The target was a density of 4.38 g/cm³ for CaSiO3 (cubic perovskite), within 0.01 g/cm³, reached by varying the pressure. The calculations used LDA in ABINIT. Runs were possible only at 0, 3, 6 and 9 GPa.

At 6 GPa, the first run gave 4.49 g/cm³. The last value came out too high. As pressure raises the density, the appropriate side was clear, and 3 GPa produced 4.44 g/cm³.

A straight line through the two latest runs gave about -0.6 GPa for the target, so the next run was at 0 GPa, the closest available. It gave 4.39 g/cm³. That met the target of 4.38 g/cm³ within the tolerance, which closed the search.